Finding the biaxial strain in the (0001) plane that gives AlBN2 (P3m1) a chosen minimum direct gap

The aim here is to find the biaxial strain in the (0001) plane that gives AlBN2 (P3m1) a minimum direct gap of 4.973 eV, within 0.008 eV. All runs use PBE, in SIESTA. Values can be obtained at -2.4, -1.6, -0.8 and 0 %, but not in between.

At −1.6 %, the first run gives 5.114 eV.

This is above the target. A second run, at 0 %, is needed to find the direction. It gives 4.971 eV.

With this, the target is reached. Two runs were needed in total.